For Mg2Zn2CdTe5 (Imm2), the biaxial strain in the (010) plane was sought at which the in-plane stress equalled -1.115 GPa to within 0.100 GPa. All runs used PET-MAD-S 1.6+D3(BJ) in UPET. The available runs covered -1.5, -0.75, +0.75 and +1.5 %, and nothing in between or beyond.

A first calculation at +0.75 % returned 0.555 GPa. The last result was too high. The next setting, -1.5 %, was chosen on the side indicated by the fact that more stretching needs more tensile stress. It gave -1.167 GPa.

The result met the target of -1.115 GPa within the tolerance, so no further runs were made. By interpolating between the runs, -1.115 GPa itself corresponded to roughly -1.432 %.